Here I try to find, out of 11 crystals of space group Amm2, one whose mean nearest-neighbour distance is 1.0843 Å within 0.0300 Å. Each candidate is calculated separately with PBEsol in GPAW 26.7.0. Below, the candidates are listed with their known mean atomic mass.

```
candidate	mean atomic mass (u)
BaSrTe4O12	52
GePbH8	29
Hf2In3Au3	162
Co3Pd2RuSi3	64
Al3GaSb4	80
CdCoB2	48
Ti3Al8Mo	38
Na4Au2CS	66
GaB3Sb4	74
ZnCoCu4Pb2Se8	89
AlGa3Sb2As2	79
```

I chose candidates with this in mind: among crystals of space group Amm2, earlier results show that the mean nearest-neighbour distance is mostly larger where the mean atomic mass is higher. My first calculation is for Hf2In3Au3 and gives 2.9035 Å. Too high, so next comes GePbH8 with a lower mean atomic mass of 29 u, giving 1.1001 Å. This is the crystal I was looking for.